### Tuning the c-axis lattice thermal conductivity at 300 K of ZnS (P6_3mc) through the biaxial strain in the (0001) plane

Calculations with PET-OMat-S in UPET 0.3.1 are used to find the biaxial strain in the (0001) plane at which the c-axis lattice thermal conductivity at 300 K of ZnS (P6_3mc) comes to 21 W/(m K), within 1 W/(m K). The available runs cover 0, +1.2, +2.4 and +3.6 % and nothing in between.

We start at 0 % and obtain 25 W/(m K).
The search began at one boundary of the settings, where the value proved too high. Moving to the only side left, it tries +2.4 % and finds 17 W/(m K).
Treating the change between the last two runs as linear, we expect the target near +1.2 %. The run at +1.2 %, the nearest available, gives 21 W/(m K).
This result falls inside the tolerance, and the search stops here.